The question considered here is which thickness of a film with (100) faces gives MgO (P4_2/mnm) a mean nearest-neighbour distance of 1.877 Å, to within 0.003 Å. It is answered with MACE-MPA-0 calculations carried out in MACE. The set of settings at which calculations were possible is limited to 5.6, 8.3, 11.1 and 13.9 Å.

The starting point is 8.3 Å, for which the calculation returns 1.916 Å. Being too high, the first value calls for a second run, since the appropriate direction cannot be inferred from one result. At 13.9 Å, the value is 1.938 Å. The change took the value further from the target. Reversing direction, a run at 5.6 Å gives 1.876 Å. This lies within the tolerance around the target of 1.877 Å, and the search ends after three runs.